For MoS2 (3R-MoS2 type), which biaxial strain in the plane normal to [001] brings the band gap to 0.98 eV, within 0.01 eV? We calculate it with PBE+D3(BJ), using the unnamed code. Any run has to use one of -4.68, -3.39, -3.27 and 0 %. Settings in between are not available.

Starting from -3.27 %, we obtain 0.89 eV. This is below the target, and one run is not enough to know which way to move. At -3.39 % the result is 0.90 eV. Drawing a line through the last two points puts the target near -4.35 %. We take -4.68 %, the closest option, and get 0.97 eV. That is inside the tolerance. No further runs are needed.